For MgZnO2 (P3m1), the aim is an electron affinity of 3.29 eV within 0.01 eV, reached by varying the thickness of a film with (11-20) faces. The runs use HSE06@PBE in GPAW 26.7.0. The calculations start from structures that had already been relaxed with PBEsol. Runs can be carried out at 4.9, 6.5, 8.2 and 9.8 Å, and at no other setting.

At 9.8 Å, the initial run gives 3.34 eV. The value from the first run, made at the end of the available range, is too high. The search accordingly moves to the settings that remain on one side, beginning with 6.5 Å, which gives 3.25 eV. As 6.5 Å and 9.8 Å give results on either side of the target, the next setting is 8.2 Å. It yields 3.29 eV. This is within the tolerance, and the search ends after three runs.